The aim is an effective electron mass of 0.41 mₑ (within 0.04 mₑ) among 9 crystals that contain scandium. PBE calculations in VASP treat one candidate at a time.

As a starting point, the table below gives the band gap of each candidate from earlier calculations.

| candidate | band gap (eV) |
|---|---|
| Sc2Al2GaN5 (C2/m) | 1.05 |
| ScAlN2 (P4/mmm) | 0.73 |
| LuScTa2O8 (Imm2) | 3.18 |
| La2ScAlO6 (R3) | 3.98 |
| ScAlGa2As4 (Pc) | 0.69 |
| NaScHf2O6 (Amm2) | 3.19 |
| Sc2O3 (Ia-3) | 3.83 |
| YSc2AlN4 (C2/m) | 0.38 |
| ScIn3N4 (Cm) | 0.66 |

The choice of candidates relies on a trend from earlier results for crystals that contain scandium: a larger band gap mostly goes with a larger effective electron mass.

The calculation for ScAlGa2As4 comes first and returns 0.07 mₑ. Next is Sc2Al2GaN5, whose band gap of 1.05 eV is larger. Its result is 0.47 mₑ. A straight line through the last two results puts the target at a band gap of about 1.00 eV. Closest among those left is ScAlN2 (0.73 eV), which gives 0.24 mₑ. The search concluded without a match. Based on the results obtained and the rule guiding the selection, the desired crystal should have a band gap between 0.73 eV and 1.05 eV, yet none of the remaining untried candidates falls within this range. The closest computed value, 0.47 mₑ, was found for Sc2Al2GaN5.